The aim is to find, among 12 crystals of space group I-4, a crystal whose elastic constant C13 comes to 66 GPa within 4 GPa. The elastic constant C13 of one candidate at a time is calculated with SevenNet-l3i5+D3(BJ) in SevenNet. The table below shows the volume per atom of every candidate, as known from earlier calculations.

| candidate | volume per atom (Å³) |
|---|---|
| LaScTaNbO8 | 12.6 |
| AlInCu2Te4 | 28.3 |
| GaIn4N5 | 14.9 |
| HfZn4SiO8 | 12.7 |
| SiGeSn2O8 | 10.3 |
| Al4GaP5 | 20.2 |
| Ge5SnN8 | 12.0 |
| CaIn2Te4 | 34.3 |
| GaNO4 | 11.1 |
| ZrHfGe2O8 | 10.5 |
| ZrHfSiGeO8 | 10.2 |
| ScZrTiTaO8 | 10.6 |

In earlier results for crystals of space group I-4, a lower elastic constant C13 mostly appears together with a larger volume per atom, and the search used this relation to decide which candidates to calculate.

For ScZrTiTaO8, the first crystal tried, the result is 128 GPa. To bring the value down, the search turns to GaIn4N5, which has a larger volume per atom of 14.9 Å³. Its result is 121 GPa. The result is too high. A crystal with a larger volume per atom is chosen next, namely AlInCu2Te4, with 28.3 Å³, and the calculation gives 47 GPa. Since the value lies below the target, the search moves to a smaller volume per atom and takes Al4GaP5 (20.2 Å³), which yields 75 GPa. For this search, the expected volume per atom lay between 20.2 Å³ and 28.3 Å³, as indicated by the results so far and by the rule used to choose candidates. Since no untried candidate has a volume per atom in that window, the search was ended there. The closest value came from Al4GaP5, at 75 GPa.